Finding a crystal with a given electron affinity among films that contain indium

Using PBE in GPAW, we calculate the electron affinity of 12 films that contain indium one at a time until we find one that reaches 2.752 eV within 0.070 eV. The table below gives the band gap of every candidate, taken from earlier calculations.

```json
[
  {"candidate": "CsInI2(10-10)", "crystal structure": "P-3m1", "film": "4.5 Å", "band gap (eV)": 2.3},
  {"candidate": "InBSbP(11-20)", "crystal structure": "P3m1", "film": "5.9 Å", "band gap (eV)": 0.3},
  {"candidate": "Ga3In2P5(010)", "crystal structure": "Cm", "film": "4.0 Å", "band gap (eV)": 2.0},
  {"candidate": "In2AsN(100)", "crystal structure": "Pmn2_1", "film": "5.8 Å", "band gap (eV)": 0.6},
  {"candidate": "AlGaInSb3(11-20)", "crystal structure": "P3m1", "film": "6.7 Å", "band gap (eV)": 0.2},
  {"candidate": "In2SbAs(100)", "crystal structure": "Pmn2_1", "film": "9.1 Å", "band gap (eV)": 0.7},
  {"candidate": "Al4InAs2P3(010)", "crystal structure": "Cm", "film": "4.0 Å", "band gap (eV)": 2.0},
  {"candidate": "AlIn2AsP2(100)", "crystal structure": "Imm2", "film": "4.2 Å", "band gap (eV)": 1.9},
  {"candidate": "InAlSb2(11-20)", "crystal structure": "P3m1", "film": "6.8 Å", "band gap (eV)": 0.5},
  {"candidate": "LiInSe2(010)", "crystal structure": "Pna2_1", "film": "4.3 Å", "band gap (eV)": 2.2},
  {"candidate": "In3As2P(11-20)", "crystal structure": "P3m1", "film": "4.3 Å", "band gap (eV)": 1.6},
  {"candidate": "YScInN3(11-20)", "crystal structure": "P3m1", "film": "8.4 Å", "band gap (eV)": 0.8}
]
```

Within films that contain indium, earlier results show that a smaller electron affinity is mostly found together with a larger band gap, and we let this guide the choice.

Beginning with Ga3In2P5(010), we find an electron affinity of 3.489 eV.

As the last result is too high, we pick CsInI2(10-10), whose band gap of 2.3 eV is larger, and find 2.785 eV.

That falls within the tolerance, so the search ends here with this crystal after two runs.